Task: find which of 11 crystals of space group R-3m has an elastic constant C12 of 37.30 GPa, within 0.70 GPa. Elastic constant C12 is calculated one candidate at a time with PBE+D3(BJ) in VASP. The candidates and their mean nearest-neighbour distances, from earlier calculations:

| candidate | mean nearest-neighbour distance (Å) |
|---|---|
| Sb2Se3 | 2.836 |
| Cd2I3Cl | 2.877 |
| In2Se3 | 2.721 |
| Sb4Te5Se | 3.011 |
| La2Se3 | 2.934 |
| Bi2Te2Se | 3.058 |
| InP | 2.389 |
| MgF2 | 2.021 |
| Y2Se3 | 2.791 |
| MgCl2 | 2.500 |
| Bi2S3 | 2.777 |

Earlier results for crystals of space group R-3m mostly pair a larger mean nearest-neighbour distance with a lower elastic constant C12. The next candidate is chosen on that basis. First run: MgCl2, giving 18.47 GPa. The value is too low. MgF2, whose mean nearest-neighbour distance is smaller at 2.021 Å, gives 41.55 GPa. InP follows, chosen for its larger mean nearest-neighbour distance of 2.389 Å. Result: 36.89 GPa. That meets the target within the tolerance. This crystal is the one sought, and the search ends here.